# Adjusting the lattice parameter a of HgF2 (fluorite) by varying the pressure

For HgF2 (fluorite), the pressure is to be found at which the lattice parameter a comes to 5.473 Å ± 0.005 Å. Each setting is calculated with r2SCAN in VASP 6.6.1. Within this protocol, a run can be made at each of 0, 1.5, 3 and 6 GPa, and at no setting outside this list.

The first run, at 0 GPa, gives 5.563 Å. So far the result is too high. It is known that pressure usually shortens the lattice parameters. The search therefore continues with 3 GPa, and the calculation returns 5.514 Å. From the last two results a linear estimate of 5.5 GPa follows. The nearest available setting to this is 6 GPa, which gives 5.471 Å. With this the target of 5.473 Å is met within the tolerance, and the search is complete.